Crystals of space group Amm2: picking one by its minimum direct gap

Our task is to find, among 8 crystals of space group Amm2, a crystal with a minimum direct gap of 1.1 eV, within 0.1 eV. Each candidate gets its own PBEsol calculation in GPAW 26.7.0.

We know the formation energy of every candidate from earlier calculations. The table shows them.

```json
[
  {"candidate": "Ba3HfTi2O9", "formation energy (eV/atom)": -3.25},
  {"candidate": "Ca8Bi3SbO2", "formation energy (eV/atom)": -1.60},
  {"candidate": "Sr2ZrHfO6", "formation energy (eV/atom)": -3.36},
  {"candidate": "KScHf2O6", "formation energy (eV/atom)": -3.13},
  {"candidate": "NbSn2SbO6", "formation energy (eV/atom)": -1.69},
  {"candidate": "WMoO6", "formation energy (eV/atom)": -2.09},
  {"candidate": "HfGeO3", "formation energy (eV/atom)": -2.41},
  {"candidate": "Ca2ZrSnO6", "formation energy (eV/atom)": -2.75}
]
```

For crystals of space group Amm2, earlier results tell us something useful: when the formation energy is higher, the minimum direct gap is mostly smaller. So we let the formation energy steer the search.

We begin with NbSn2SbO6 and get 1.3 eV.

That lands too high. We choose Ca8Bi3SbO2, which has a higher formation energy of -1.60 eV/atom, and get 1.1 eV.

So this is the crystal we are looking for, and we stop after two runs.